This section describes a search for the biaxial strain in the (0001) plane at which the calculated band gap of MoTeSe (P-3m1) equals 1.532 eV within 0.008 eV. All runs used PBE0@PBE as implemented in GPAW 26.7.0. Prior to these calculations, the geometries were optimised with rev-vdW-DF2. Runs are available at -2.4, -1.2, 0, +1.2 and +2.4 % and at no other settings.

We began at -1.2 %, which yields 1.579 eV.

This is too high, and since a single run does not indicate which direction to take, a second run was performed at 0 %. It gives 1.534 eV. With 1.534 eV at 0 %, the target of 1.532 eV is reached. The search took two runs.